**NiO2 (P-3m1): locating the biaxial strain in the (0001) plane that yields a chosen maximum zone-centre phonon frequency without LO shift**

The question is at which biaxial strain in the (0001) plane the maximum zone-centre phonon frequency without LO shift of NiO2 (P-3m1) reaches 629.8 cm⁻¹, within 2.0 cm⁻¹. Calculations with PBE+D3(BJ) in VASP 6.6.1 are used to answer it. It should be recorded that runs were possible at -1.5, -0.75, 0, +0.75 and +1.5 % and at no other settings.

Starting at -1.5 %, the calculation yielded 646.5 cm⁻¹. Because the first run was made at the extreme setting and its result was too high, the search can proceed in one direction only. The run at -0.75 % followed and gave 638.7 cm⁻¹. A linear estimate from the last two results places the target near +0.11 %. The run at 0 %, the closest setting available, gave 630.9 cm⁻¹. The run at 0 % gives 630.9 cm⁻¹, which satisfies the target. This concludes the search, which required three runs.